**Finding the pressure that gives BiFeO3 (R3m) a chosen volume per atom**

This protocol describes a search for the pressure at which the volume per atom of BiFeO3 (R3m) equals 10.65 Å³ within 0.06 Å³. All runs use PBEsol in VASP 6.6.1. No settings other than 0, 4, 8, 12 and 16 GPa can be used for a run.

The first run, at 0 GPa, gives 11.65 Å³.

Known from physics: pressure lowers the volume per atom. With the current value too high, the search moves to 4 GPa and obtains 11.19 Å³.

A straight line through the last two runs reaches the target at about 8.7 GPa. The nearest available setting is 8 GPa, which gives 10.92 Å³.

The last two runs, joined by a straight line, point to roughly 12.0 GPa. At 12 GPa, the nearest setting available, the result is 10.68 Å³.

With this, the target of 10.65 Å³ is met within the tolerance, and the search stops.